# Refractive index across crystals of space group R-3m: locating a wanted value

The task is to find which of 15 crystals of space group R-3m has a refractive index of 1.639, within 0.030. The refractive index is calculated for one candidate at a time with r2SCAN+D3(BJ)-ATM in the unnamed plane-wave code. For each candidate, the minimum direct gap is already available from earlier calculations. The values are as follows.

| candidate | minimum direct gap (eV) |
|---|---|
| AlGaCu2O4 | 2.69 |
| Ba2CuO2F | 2.53 |
| K5CuSb2 | 1.53 |
| CaCl2 | 6.28 |
| AlGaAu2O4 | 2.17 |
| YAgO2 | 3.52 |
| YAuO2 | 3.00 |
| NaYO2 | 5.25 |
| MgCl2 | 6.45 |
| BaSrTe2 | 2.55 |
| GaCuO2 | 2.23 |
| ZnCl2 | 5.10 |
| YCuO2 | 2.95 |
| CdCN2 | 2.82 |
| CdCl2 | 4.37 |

Earlier results for crystals of space group R-3m show that those with a larger minimum direct gap mostly have a lower refractive index. This guides which candidate to try next. The search begins with YAuO2, whose refractive index is 2.269. Too high, so we choose a larger minimum direct gap. The next candidate is CaCl2 (6.28 eV), which gives 1.635. Its result is within the tolerance, so the search stops here with this crystal as the answer.